The band gap across crystals of space group C2/c: a search for one value

The task: find, among 10 crystals of space group C2/c, a crystal whose band gap is 4.429 eV, within 0.100 eV. Each candidate gets its own PBEsol calculation in VASP 6.6.1.

Previous calculations supply the formation energy for all candidates, which the table shows.

```json
[
  {"candidate": "In2AuSb2", "formation energy (eV/atom)": -0.09},
  {"candidate": "Fe2Pd", "formation energy (eV/atom)": 0.08},
  {"candidate": "In2Co", "formation energy (eV/atom)": -0.02},
  {"candidate": "NaGaSi2O6", "formation energy (eV/atom)": -2.55},
  {"candidate": "NaTaGeO5", "formation energy (eV/atom)": -2.37},
  {"candidate": "GdNbSe4", "formation energy (eV/atom)": -1.11},
  {"candidate": "Ni2Pd", "formation energy (eV/atom)": 0.04},
  {"candidate": "Hg2P3Cl", "formation energy (eV/atom)": -0.23},
  {"candidate": "KAgSiO3", "formation energy (eV/atom)": -1.85},
  {"candidate": "YNbO4", "formation energy (eV/atom)": -3.30}
]
```

Earlier results for crystals of space group C2/c show that those with a higher formation energy mostly have a smaller band gap. We use this to guide the choice.

1. Our first choice, Hg2P3Cl, yields 1.012 eV.
2. Since the value lies below the target, we move to a lower formation energy and take NaGaSi2O6, at -2.55 eV/atom. It yields 4.377 eV.

That value matches the target, 4.429 eV, and the search ends after two runs.